Runs with GLLB-SC in GPAW 26.7.0 are used to find a crystal with a minimum direct gap of 3.040 eV, within 0.200 eV. There are 13 crystals of two elements to choose from, and they are calculated one at a time. Atomic positions and cells were relaxed beforehand with r2SCAN+D3(BJ).

The following table gives the mean atomic mass of each candidate, known beforehand.

| candidate | mean atomic mass (u) |
|---|---|
| SI (Aea2) | 79 |
| BeCl2 (Ibam) | 27 |
| ZrI4 (P2/c) | 120 |
| PbI2 (P6_3mc) | 154 |
| PCl2 (P-1) | 34 |
| As2O3 (Fd-3m) | 40 |
| SnBr4 (P-43m) | 88 |
| TiS3 (P2_1/m) | 36 |
| PCl3 (P6_3) | 34 |
| HgCl (I4/mmm) | 118 |
| SnI4 (P-43m) | 125 |
| InTe (R3m) | 121 |
| HfS2 (P6_3mc) | 81 |

Among crystals of two elements, a higher mean atomic mass mostly goes with a smaller minimum direct gap. The search uses this to pick candidates.

The first candidate is InTe. Its minimum direct gap comes out as 0.774 eV.

The value is below the target. The next candidate should have a lower mean atomic mass. HfS2 has 81 u, and it gives 3.025 eV.

The tolerance is met. The search ends after two runs.